Using LDA in GPAW, I calculate the minimum direct gap of one candidate at a time, looking among 9 crystals that contain caesium for a value of 0.425 eV within 0.100 eV. Structures had been relaxed with PBEsol prior to these runs. For guidance, here is the mean atomic mass of each candidate, known beforehand.

\begin{tabular}{lrr}
\hline
candidate & structure & mean atomic mass (u) \\
\hline
CsMnSb & P4/nmm & 103.2 \\
Cs2AgPCl6 & Fm-3m & 61.7 \\
CsGaSe3 & P2\_1/c & 87.9 \\
Cs2NbCuSe4 & Fddd & 92.3 \\
Cs2LiBiCl6 & P4/mmm & 69.4 \\
Cs2CdTe2O6 & R-3m & 66.3 \\
Cs2Ge2Br3Cl3 & P-4m2 & 75.7 \\
CsRbNaYCl6 & F-43m & 54.3 \\
Cs2Pb2Br3Cl3 & Pmm2 & 102.6 \\
\hline
\end{tabular}

Earlier results for crystals that contain caesium show that those with a higher mean atomic mass mostly have a smaller minimum direct gap. I use this to guide the choice. I start with Cs2AgPCl6, which gives 1.861 eV. The result is above the target. Next is Cs2Ge2Br3Cl3, whose mean atomic mass is higher at 75.7 u. It gives 0.474 eV. It matches the target of 0.425 eV, and I stop after two runs.